The search ran over 14 crystals that contain tin, looking for a band gap of 3.812 eV within 0.200 eV. Candidates were calculated one after another with r2SCAN in VASP. Before any of this, the crystal structures had been relaxed with PBE. The mean atomic mass of every candidate was already known and was listed as follows.

| candidate | mean atomic mass (u) |
|---|---|
| MgZnSn2O6 (R3) | 42.31 |
| SnPbO3 (Amm2) | 74.78 |
| Si2Ge5Sn (R3m) | 67.25 |
| Mg2SiSnN4 (I-4) | 31.43 |
| Si6GeSnO16 (Fmmm) | 25.66 |
| SnPb (I-4m2) | 162.95 |
| Si2GeSnO8 (Cmm2) | 31.29 |
| PtSnSe2S2 (Imm2) | 89.31 |
| LaSnPb2 (P4/mmm) | 168.00 |
| Mn3Cu3Sn2 (P-6m2) | 74.11 |
| CaTi2SnO6 (Amm2) | 35.05 |
| Si3SnO8 (Cmmm) | 27.58 |
| BaSc2SnO6 (R3) | 44.19 |
| Ti2SnC (P6_3/mmc) | 56.61 |

Earlier work on crystals that contain tin had shown that a higher mean atomic mass mostly meant a smaller band gap, so we chose accordingly.

We picked MgZnSn2O6 to start with, and it came out at 2.398 eV. The value was too low. Next came Si6GeSnO16, a crystal with a lower mean atomic mass (25.66 u), and it gave 4.100 eV. Joining the last two results with a straight line, we put the target at a mean atomic mass of roughly 28.48 u. We took Si3SnO8, the closest one left at 27.58 u, and got 3.833 eV. This was the crystal we wanted, so we stopped there.